A series of PBEsol calculations with the unnamed code was used to identify the strain along [0001] under uniaxial stress at which the uniaxial stress of InAlN2 (P3m1) comes to 3.618 GPa, within 0.700 GPa. Calculations are available only at the following settings: -3, -1.5, +1.5 and +3 %.

We began at -1.5 %, which yields -3.683 GPa. It is known that more stretching needs more tensile stress. As the value so far was too low, the search moved to +3 %, where the result was 7.948 GPa. From a linear estimate based on the last two runs, the target should be reached near +1.3 %. The run at +1.5 %, the nearest available setting, gives 3.910 GPa. This lies within the tolerance of the target value, and the search therefore stops here.